**Searching crystals of space group Cmmm for a target density**

Search over 9 crystals of space group Cmmm. Target density: 20.76 g/cm³ within 0.20 g/cm³. Each candidate is a separate PBEsol calculation in the unnamed plane-wave code.

The table lists the mean atomic mass of all candidates, known beforehand.

| candidate | mean atomic mass (u) |
|---|---|
| Ti3O4 | 29.66 |
| K4TaNb3O12 | 40.40 |
| Ir | 192.22 |
| TiAl | 37.42 |
| Al3Ni5 | 46.80 |
| CoPt3O6 | 74.02 |
| TiNb | 70.39 |
| TiMo | 71.91 |
| FeCo | 57.39 |

Earlier results for crystals of space group Cmmm show a trend. Those with a higher mean atomic mass mostly have a higher density. This guides the choice of the next candidate. TiNb is calculated first. It gives 6.91 g/cm³. The value is too low, so the search moves to a higher mean atomic mass. Ir has 192.22 u, and its result is 20.71 g/cm³. This crystal fits. The search is complete after two runs.